**Adjusting the share of S replaced by Se to set the volume per atom of MgHgS2 (P-4m2)**

At which share of S replaced by Se does the volume per atom of MgHgS2 (P-4m2) reach 26.2 Å³, within 0.2 Å³? We answer this with a series of PBEsol+D3(BJ) calculations in SIESTA. Because the runs could be performed only at 0, 25, 75 and 100 %, the search for the wanted value is restricted to these settings.

At 100 %, the initial run gives 27.3 Å³. With the first run at a limit of the range and its value too high, the search could move in one direction only. It turned next to 25 %, and the result was 24.5 Å³.

Following a linear estimate of about 71 % from the last two runs, we take the closest available setting, 75 %, which gives 26.3 Å³. The value is therefore acceptable, and the search concludes after three runs in total.